The task is to identify, among 12 films that contain silicon, one with an ionisation energy of 9.522 eV within 0.200 eV. Calculations with HSE06@PBE in GPAW are carried out for one candidate at a time. The structures used here were relaxed beforehand with PBEsol. The table below records the band gap of the candidates, taken from earlier calculations.

| candidate | crystal structure | film | band gap (eV) |
|---|---|---|---|
| Y2Si2O7(110) | C2/m | 5.4 Å | 5.449 |
| Si2Ge(11-20) | P-3m1 | 3.9 Å, H-capped | 2.781 |
| SiO2(001) | – | 9 Å, O at the surface | 5.545 |
| SiGeAs2O(010) | Cc | 12.7 Å | 1.518 |
| BaTlSiH(11-20) | P3m1 | 4.5 Å | 0.629 |
| SiGe(001) | C2/m | 20.1 Å, H-capped | 1.386 |
| MgSiN2(110) | – | 10 Å, Mg at the surface | 3.954 |
| ZnSiN2(11-20) | R3m | 9.2 Å | 2.573 |
| Si2Ge2Cl(010) | – | 13 Å, H-capped, Cl at the surface | 0.908 |
| SiGeSn2O8(100) | Cmm2 | 9.6 Å | 2.554 |
| SiGeN2O(001) | P2_1 | 19.2 Å | 4.274 |
| HfSiO4(110) | I4_1/amd | 7.0 Å | 6.082 |

The choice among the candidates draws on earlier results for films that contain silicon, in which those with a larger band gap mostly also have a higher ionisation energy.

The search started from BaTlSiH(11-20), for which the calculated ionisation energy is 3.735 eV. Since the value falls short of the target, the next candidate was chosen with a larger band gap. This is SiO2(001), at 5.545 eV, and the result was 9.480 eV. This identifies the crystal sought, and no further candidates need to be examined.